# Sc2Al3Pd3 (P-4m2): the biaxial strain in the (001) plane that gives a wanted volume per atom

At which biaxial strain in the (001) plane does the volume per atom of Sc2Al3Pd3 (P-4m2) reach 16.323 Å³, within 0.010 Å³? Calculations with PBEsol in VASP 6.6.1 answer this. Runs are available only at 0, +0.75, +1.5 and +2.25 %.

At +0.75 %, the starting value is 16.244 Å³. Because stretching a crystal usually gives it more volume, a result that is too low points to +1.5 %. That run gives 16.328 Å³.

The result is within tolerance, which ends the search after two runs. Between the runs, an interpolation puts exactly 16.323 Å³ near +1.455 %.